The aim is to find the biaxial strain in the (001) plane at which Co3Ir (Cmmm) has a volume per atom of 12.19 Å³, within 0.05 Å³. Each run is a SevenNet-l3i5 calculation in SevenNet. Only the settings -3, -1.5, 0, +1.5 and +3 % are available for runs.

At 0 %, the result is 11.65 Å³. The search moves to +1.5 %, because the value is too low and stretching a crystal usually gives it more volume. At +1.5 % the result is 11.91 Å³.

A straight line through the last two runs reaches the target at about +3.1 %. The nearest available setting is +3 %, which gives 12.18 Å³. This is within the tolerance, and the search ends after three runs.